Search among crystals of space group P3m1 that contain nickel for a target degree of spin polarisation near the Fermi level

Among 12 crystals of space group P3m1 that contain nickel, which one has a degree of spin polarisation near the Fermi level of 61 %, within 2 %? PBEsol calculations in the unnamed plane-wave code are run for one candidate at a time. Earlier calculations give the volume per atom of each candidate:

| candidate | volume per atom (Å³) |
|---|---|
| MgCd2NiO4 | 13.63 |
| Mn3Ni2PtSb3 | 17.38 |
| Co3Ni2Ru | 11.01 |
| NiCuAg | 12.88 |
| V2CoNi2Si4 | 13.21 |
| MnCo5Ni4 | 10.33 |
| FeNiCu | 10.94 |
| CoNiPd | 12.03 |
| MnFeCo4Ni2 | 10.39 |
| FeCoNi | 10.65 |
| CoNiCu | 10.68 |
| Co2Ni2PdPt | 12.18 |

Trend for crystals of space group P3m1 that contain nickel: larger volume per atom, mostly higher degree of spin polarisation near the Fermi level. Used to guide the search.

The first candidate is CoNiCu. Its degree of spin polarisation near the Fermi level is 67 %. That is too high. So the next candidate has a smaller volume per atom: MnFeCo4Ni2, with 10.39 Å³. It gives 28 %. This is too low. The next candidate is FeCoNi, whose volume per atom is larger, at 10.65 Å³. It gives 62 %. This is the one that was looked for, with the target of 61 % met.